Finding the shear strain between [110] and [001] that gives Si (diamond) the mean nearest-neighbour distance we want

For Si (diamond), we look for the shear strain between [110] and [001] that brings the mean nearest-neighbour distance to 2.334 Å, within 0.001 Å. Each run uses HSE06 in VASP. We can only run calculations at 0, +1.8, +3.6 and +5.4 %, so those are the settings we have to work with.

Our first try is at +5.4 %, and it comes out at 2.325 Å.

Starting at an end of the range, we get a value that is too low. That leaves one direction to search in. +3.6 % comes next and gives 2.334 Å. This one lands close enough to 2.334 Å, inside the tolerance, and the search ends.